Among 13 crystals of space group P3m1 that contain germanium, we look for a minimum optical phonon frequency of 72.22 cm⁻¹, allowing 2.00 cm⁻¹. Candidates are calculated one after another with SevenNet-l3i5 in SevenNet 0.13.0. Earlier calculations give the bulk modulus of each candidate, listed below.

| candidate | bulk modulus (GPa) |
|---|---|
| Nb2GeC | 114.7 |
| Si8Ge3Sn | 74.5 |
| MnCoRu2Ge2 | 199.0 |
| CdGeN2 | 123.3 |
| SiGe2Sn3 | 55.1 |
| TaGeSnC | 94.5 |
| Si3GeSn2 | 61.3 |
| CoNiRuGe6 | 119.6 |
| Si7Ge4PbC4 | 78.6 |
| Si7Ge5 | 82.0 |
| GeSnPb2 | 42.3 |
| Ge3Pb | 50.2 |
| Ge3Sn4Pb | 46.5 |

We are guided by a trend from earlier results for crystals of space group P3m1 that contain germanium: a higher bulk modulus mostly comes with a higher minimum optical phonon frequency.

Starting with Si3GeSn2, we obtain a minimum optical phonon frequency of 48.92 cm⁻¹.

The result is below the target. Next is Nb2GeC, with a higher bulk modulus of 114.7 GPa, giving 44.48 cm⁻¹.

The result for Nb2GeC moved away from the target, against the rule of thumb, so the bulk modulus is not all that counts. We continue the search. Since the value falls short, we try MnCoRu2Ge2, whose bulk modulus is higher at 199.0 GPa. It gives 71.00 cm⁻¹.

That matches the target of 72.22 cm⁻¹, so this is the crystal sought.